The question addressed here is which of 11 sheets that contain titanium reaches an energy above the bulk of 1.01 J/m², allowing a deviation of 0.01 J/m². Candidates were calculated singly with MACE-MPA-0+D3(BJ) in MACE 0.3.16. Earlier calculations provide the layer spacing for every candidate, as given in the following table.

| candidate | layer spacing (Å) |
|---|---|
| ZrTiN2Cl2 | 8.08 |
| Ti2Sn3S10 | 5.52 |
| Hf4TiSnS12 | 5.61 |
| TiRhCl6 | 5.99 |
| Ti2CO2 | 5.37 |
| Hf2TiS6 | 5.67 |
| TiSn2S6 | 5.47 |
| ZrHf2TiBr4N4 | 8.56 |
| ZrTiP2Cl2 | 6.11 |
| HfTiS4 | 5.69 |
| ZrHf2Ti2S10 | 5.70 |

Earlier results for sheets that contain titanium show that those with a larger layer spacing mostly have a lower energy above the bulk. This tendency guides the choice of the next candidate.

Starting with HfTiS4, the result is 0.42 J/m².

As the result falls short of the target, the search moves to a smaller layer spacing. The next candidate, Ti2CO2 (5.37 Å), yields 1.01 J/m².

This crystal meets the target within the tolerance and is the one sought.